**Finding the strain along [001] under uniaxial stress at which SnC3 (P-4m2) reaches a target uniaxial stress**

At what strain along [001] under uniaxial stress does SnC3 (P-4m2) reach a uniaxial stress of -4.80 GPa, within 0.70 GPa? Calculations with PBE in GPAW can answer that, as follows. Of all the settings one might want, only -1.6, -0.8, +0.8 and +1.6 % can actually be computed.

I started at -1.6 %, which gives -6.69 GPa. The value so far is too low. Since more stretching needs more tensile stress, the next setting to try is +0.8 %, which gives 3.36 GPa. The linear estimate from the last two runs is about -1.15 %. The nearest setting I can use is -0.8 %, and it gives -3.36 GPa. No setting hits the target. The target of -4.80 GPa lies between the results for -1.6 % and -0.8 %, which are neighbouring settings, but neither result is within tolerance. The closest is -0.8 %, with -3.36 GPa. A straight line between the two results reaches the target at about -1.15 %.